**Matching a target maximum zone-centre phonon frequency without LO shift within crystals of three elements**

9 crystals of three elements are candidates. Target maximum zone-centre phonon frequency without LO shift: 205.01 cm⁻¹, within 20.00 cm⁻¹. Each is calculated in turn with PET-OMAD-S in UPET 0.3.1.

From earlier calculations, the candidates have the following mean nearest-neighbour distances.

| candidate | structure | mean nearest-neighbour distance (Å) |
|---|---|---|
| GaIn3N4 | P-4m2 | 2.09 |
| ScRh3B | Pm-3m | 2.20 |
| Sn3TeSe2 | Immm | 2.98 |
| Zn3SbN | Pm-3m | 2.28 |
| TiSiO4 | P-6m2 | 1.67 |
| BaLi4N2 | I4_1/amd | 2.09 |
| Ge2Se3S | Fmm2 | 2.47 |
| CaRu4Sn6 | I-42m | 2.65 |
| InCuO2 | R-3m | 1.91 |

For crystals of three elements, earlier results link a larger mean nearest-neighbour distance mostly to a lower maximum zone-centre phonon frequency without LO shift, which guides the next choice.

InCuO2 first: 651.03 cm⁻¹.

To bring the result down, Ge2Se3S was tried, having a larger mean nearest-neighbour distance of 2.47 Å. It gives 330.92 cm⁻¹.

By a straight line through the last two points, the target lies near 2.69 Å in mean nearest-neighbour distance. CaRu4Sn6 (2.65 Å) is nearest and gives 272.12 cm⁻¹.

Linear estimate from the last two results: mean nearest-neighbour distance about 2.86 Å. Closest remaining is Sn3TeSe2, at 2.98 Å, giving 123.93 cm⁻¹.

For the wanted crystal, the search rule and the results so far give a mean nearest-neighbour distance between 2.65 Å and 2.98 Å. All untried candidates lie outside this range, so the search ends without a match. CaRu4Sn6 came closest, at 272.12 cm⁻¹.